The search concerns 10 crystals of space group R-3m that contain cobalt, and the goal is a density of states near the Fermi level of 1.026 states/eV per atom, within 0.040 states/eV per atom. With LDA in FLEUR MaX-R8.1, the candidates are calculated one at a time. The crystal structures had been relaxed beforehand with PBE.

For every candidate the mean atomic mass is known in advance. The values are given below.

```
candidate   mean atomic mass (u)
AlInCo4Ru2                    72
Mn2AlInCo4                    61
CoIr                         126
CoPd                          83
CoAg                          83
CoPtO2                        72
CoPt                         127
CoRh                          81
AlCo                          43
Co2Cu2Ag                      71
```

For crystals of space group R-3m that contain cobalt, earlier results link a higher mean atomic mass to a higher density of states near the Fermi level in most cases. The choice of the next candidate follows this rule. The search starts with Mn2AlInCo4. Its density of states near the Fermi level is 0.682 states/eV per atom. The result lies below the target. The next candidate therefore has a higher mean atomic mass, namely CoRh at 81 u, and gives 1.678 states/eV per atom. A linear estimate from the two latest results places the target near a mean atomic mass of 68 u. Among the remaining candidates, Co2Cu2Ag (71 u) is closest, and its result is 0.612 states/eV per atom. Being too low, the value points to a higher mean atomic mass. Accordingly, AlInCo4Ru2 (72 u) is calculated next, giving 1.050 states/eV per atom. This crystal is the one sought, and the search ends after four runs.